### Locating a wanted longitudinal speed of sound among crystals of four elements

Which of 14 crystals of four elements has a longitudinal speed of sound of 4.564 km/s, within 0.200 km/s? The longitudinal speed of sound is calculated with PET-OMAD-S in UPET, one candidate at a time. Earlier calculations provide the volume per atom for every candidate, as listed in the table.

```
candidate,structure,volume per atom (Å³)
Ga5InAs3P3,Cm,22.2
W2MoSi4Ge2,Fmm2,13.9
Ge6Te2Se3S,Pm,22.9
B5As2PN2,R3m,10.0
ScHfCo4Si4,Cmmm,13.1
Na3Li4AgS4,P-43m,18.8
Mg2HgTe2Se,I-4m2,31.2
ZnCd2SeS2,P3m1,23.9
Ta2Nb3WC6,C2/m,10.9
YScPt2Sb2,P-4m2,22.1
MgZnCd2S4,P3m1,22.8
CsPbI2Cl,P4/mmm,44.0
Na2LiCo3O6,C2/m,8.9
YScIn2N4,Cm,12.7
```

Since earlier results for crystals of four elements show that those with a larger volume per atom mostly have a lower longitudinal speed of sound, the volume per atom of each candidate offered a guide to where its longitudinal speed of sound would lie.

The search starts with ScHfCo4Si4, which gives a longitudinal speed of sound of 6.521 km/s. The result is too high. Turning to a larger volume per atom, the next candidate is ZnCd2SeS2 (23.9 Å³), which gives 4.122 km/s. The last two results, joined by a straight line, point to a volume per atom of about 21.9 Å³. Running YScPt2Sb2 (22.1 Å³), the nearest remaining, gives 4.354 km/s. The result lies below the target. The next candidate therefore has a smaller volume per atom: Na3Li4AgS4, at 18.8 Å³, which gives 4.472 km/s. With this, the search has found the crystal it was looking for after four runs.